The strain along [100] under uniaxial stress is sought at which Hf2NbIrO8 (Cmm2) has a uniaxial stress of 7.52 GPa, to within 1.00 GPa. The uniaxial stress is calculated with LDA using VASP 6.6.1. Calculations are available only at the following settings: -2.4, -1.2, +1.2 and +2.4 %.

A first calculation at -2.4 % gives -11.27 GPa. It is known that more stretching needs more tensile stress. As the value was too low, the search moved to -1.2 %, and the result was -5.49 GPa. Linear estimation from the last two runs places the target near +1.5 %. The closest available setting, +1.2 %, gives 5.19 GPa. Moving further in the same direction, the next run at +2.4 % gives 10.04 GPa, since the last step was not sufficient. The target of 7.52 GPa falls between the results for +1.2 % and +2.4 %, which are neighbouring settings. Both results miss it by more than the tolerance. The nearest is +1.2 %, which gives 5.19 GPa. On a straight line between the two, the target corresponds to roughly +1.8 %.

The runs described above are given in the table below in chronological order.

```
strain (%)  uniaxial stress (GPa)
-2.4                       -11.27
-1.2                        -5.49
1.2                          5.19
2.4                         10.04
```